# Locating a given density among crystals of space group R3m that contain arsenic

A search was made among 11 crystals of space group R3m that contain arsenic for a density of 4.38 g/cm³, within 0.08 g/cm³, with each candidate calculated in turn using PET-OMAD-S in UPET. The mean atomic mass of each candidate was already known and is listed in the following table.

| candidate | mean atomic mass (u) |
|---|---|
| Ga5SbAsP3 | 63.8 |
| Al3Ga2Sb4As | 78.2 |
| Ga3AlAs4 | 67.0 |
| Al3GaSb2As2 | 68.0 |
| Ca4In4SbAs3 | 80.5 |
| Al5SbAsP3 | 42.5 |
| Al4As3P | 45.5 |
| Al2SbAs | 62.7 |
| GaInAs2 | 83.6 |
| Tl3AsS3 | 112.0 |
| In5SbAsP3 | 86.4 |

Among crystals of space group R3m that contain arsenic, a higher mean atomic mass had been found mostly to go with a higher density in earlier results. The search made use of this trend.

Starting with Al4As3P, the calculation gave 3.39 g/cm³. Being too low, the result led to the choice of Al2SbAs, a crystal with a higher mean atomic mass of 62.7 u, which yielded 4.01 g/cm³. A straight line through the last two results put the target at a mean atomic mass of about 73.0 u. Of the candidates left, Al3GaSb2As2 came nearest, at 68.0 u, and it gave 4.35 g/cm³. This result identified the crystal that had been sought, after three runs.